### Matching a set formation energy within crystals that contain phosphorus

This section looks for a crystal among 9 crystals that contain phosphorus whose formation energy is −0.61 eV/atom, within 0.03 eV/atom. Candidates are calculated one after another with AM05 in SIESTA. For each candidate, the volume per atom is already known from earlier calculations:

```
candidate           volume per atom (Å³)
Al2In3BP6 (Cm)                    21.400
GaB3P4 (P-43m)                    13.721
Li3LaBiP (P3m1)                   20.711
Al2GaIn5Sb2P6 (Pm)                26.019
Ga3SbP2 (P3m1)                    23.277
CsPH2O4 (P2_1/m)                  14.623
Al3As2P (P3m1)                    22.407
In5AsP4 (R3m)                     26.547
AlB6P3N4 (Cm)                      8.623
```

Among crystals that contain phosphorus, a larger volume per atom has mostly gone with a higher formation energy in earlier results, and the search uses this as a guide.

The first candidate is GaB3P4, and its formation energy comes out as −0.24 eV/atom.

Too high. The search turns to AlB6P3N4, whose volume per atom of 8.623 Å³ is smaller, and finds −0.62 eV/atom.

Here the search is complete. This is the crystal that matches −0.61 eV/atom.